## Search over biaxial strain in the (0001) plane for a target density of ZnSe (wurtzite)

Which biaxial strain in the (0001) plane gives ZnSe (wurtzite) a density of 4.938 g/cm³, to within 0.010 g/cm³? This is determined by calculations with vdW-DF-cx in SIESTA. Runs are possible at 0, +1, +2 and +3 % only.

The first run, at 0 %, gives 5.143 g/cm³. The search moves to +2 %, because the value is too high and stretching a crystal usually lowers its density. At +2 % the result is 5.006 g/cm³. A linear estimate from the last two runs puts the target near +3.0 %. The next run is at +3 %, the closest setting available, and gives 4.943 g/cm³. This is within the tolerance, and the search ends after three runs.